**Progress on finding a wanted band gap among crystals of space group R-3**

This report follows a search among 8 crystals of space group R-3. The target is a band gap of 2.94 eV within 0.09 eV, and we calculate each candidate with revPBE in Quantum ESPRESSO 7.5. These calculations start from structures that we relax beforehand with PBEsol.

Below, we list the mean atomic mass of each candidate, available before the search.

| candidate | mean atomic mass (u) |
|---|---|
| ScGaO3 | 32.54 |
| MgSnO3 | 38.20 |
| Li2TaNbO6 | 38.37 |
| GaInO3 | 46.51 |
| Zr3SnO8 | 43.36 |
| W3SnO8 | 66.52 |
| Li2NbBiO6 | 41.18 |
| MgTiO3 | 24.03 |

The search relies on earlier results for crystals of space group R-3, in which a higher mean atomic mass mostly comes with a smaller band gap.

We start with Li2NbBiO6, which gives 1.50 eV. Too low. We therefore turn to ScGaO3, whose mean atomic mass is lower at 32.54 u, and obtain 4.45 eV. The linear estimate through the last two points is a mean atomic mass of 36.96 u. The nearest candidate still open is MgSnO3, with 38.20 u. The result is 2.91 eV. This is the crystal in question, and the search ends after three runs.